## Finding the strain along [1-100] under uniaxial stress at which SnSe2 (CdI2 type) attains a chosen minimum direct gap

This section concerns the strain along [1-100] under uniaxial stress needed for the minimum direct gap of SnSe2 (CdI2 type) to reach 1.063 eV, within a tolerance of 0.010 eV. I ran GAM calculations in VASP 6.6.1 at successive settings. For the geometries, I used structures relaxed beforehand with a different method, r2SCAN+D3(BJ). Calculations can be carried out only at the following settings: 0, +0.75, +1.5 and +2.25 %.

I started the search at 0 %, which gave 1.205 eV.

Starting from an extreme setting gave a value that was too high. With every remaining setting on one side, +1.5 % was tried next, and the result was 1.057 eV. With this value inside the tolerance, I stopped the search after two runs in total.